Here we search for the biaxial strain in the (100) plane that gives Hf2TiNbO8 (Pmmm) a density of 7.14 g/cm³, within 0.02 g/cm³, using SevenNet-0 in SevenNet. Keep in mind that runs can be done at -2.4, -1.2, 0, +1.2 and +2.4 % and nowhere in between.

A first run at +1.2 % gives 7.05 g/cm³. So far the result is too low. We know that stretching a crystal usually lowers its density, so we move to 0 % and get 7.15 g/cm³. This is within the tolerance, so the search stops here. An interpolation between the runs puts exactly 7.14 g/cm³ at about +0.12 %.